We wish to identify which of 16 crystals of space group Cm that contain sulfur comes within 0.100 g/cm³ of a density of 5.704 g/cm³. Each candidate is calculated separately in UPET 0.3.1 with PET-OMAD-S.

We already know the mean atomic mass of all candidates. It is listed below.

| candidate | mean atomic mass (u) |
|---|---|
| Cd6Te3Se2S | 104 |
| Zn3Cd3Te5S | 100 |
| Mg3ZnSe2S2 | 45 |
| MgZn3Se2S2 | 55 |
| ZnCd2Te2S | 96 |
| Zn2SeS | 60 |
| Al3GaTe2S4 | 53 |
| ZnCd4SeS4 | 72 |
| Mg3Zn2HgSe2S4 | 58 |
| ZnCd4Se3S2 | 82 |
| GaInS3 | 56 |
| Al2Ga2Se3S3 | 53 |
| Mg3ZnSeS3 | 39 |
| ScSbTe2S | 91 |
| Sb4AsPS4 | 72 |
| Hg4Te2SeS | 146 |

To choose among the candidates, we can draw on earlier results for crystals of space group Cm that contain sulfur. In these, crystals with a higher mean atomic mass mostly have a higher density.

A first calculation is made for MgZn3Se2S2. The result is 4.256 g/cm³. Because this is too low, the next run is for ZnCd2Te2S, a crystal with a higher mean atomic mass (96 u). It yields 5.579 g/cm³. Assuming a straight line through the two most recent points, the target should correspond to a mean atomic mass of about 100 u. We therefore calculate Zn3Cd3Te5S, whose mean atomic mass of 100 u is closest, and obtain 5.689 g/cm³. This crystal meets the target within the tolerance, which concludes the search.